**A screen of crystals that contain boron for a chosen effective hole mass**

Among 15 crystals that contain boron, we looked for one with an effective hole mass of 0.80 mₑ, within 0.06 mₑ. The effective hole mass was calculated with PBEsol in the unnamed code, candidate by candidate.

Earlier calculations gave the minimum direct gap of each candidate. The table lists them.

```
candidate	minimum direct gap (eV)
LiBS2 (I-42d)	2.2
Sc4InBAs6 (P3m1)	0.3
Y2ScBN4 (Cm)	1.9
Al2BN3 (P6_3mc)	4.5
Ca3LiMgB3N6 (R-3m)	2.7
InBN2 (P3m1)	0.8
AlB5As2P4 (Cm)	1.3
Ga3B2P5 (R3m)	0.6
Sc4InBN6 (P3m1)	1.0
AlBN2 (P3m1)	4.2
Ga7BP8 (Pm)	0.9
AuBS2 (I-42d)	1.6
AlInB2P4 (Amm2)	0.3
GaCu2BS4 (I-42m)	0.7
YB3O6 (Ibam)	5.3
```

The choice followed earlier results for crystals that contain boron. In these, the effective hole mass was mostly larger where the minimum direct gap was larger.

The first candidate was Sc4InBN6. Its effective hole mass came out as 0.63 mₑ. The result was below the target. We chose AuBS2, whose minimum direct gap was larger at 1.6 eV. It gave 0.59 mₑ. AuBS2 moved the result away from the target, contrary to the rule. Other things besides minimum direct gap mattered. The search went on. Since the value is too low, we choose LiBS2, with a larger minimum direct gap of 2.2 eV. The calculation gives 0.47 mₑ. Against the rule of thumb, LiBS2 took us further from the target. Clearly minimum direct gap was not the only factor. The search continued. A larger minimum direct gap should raise the value, so we try AlBN2 (4.2 eV) and find 1.05 mₑ. From the last two results, a straight line pointed to a minimum direct gap near 3.3 eV. We took Ca3LiMgB3N6, whose minimum direct gap was 2.7 eV. It gave 0.78 mₑ. The crystal matched the target. We stopped here.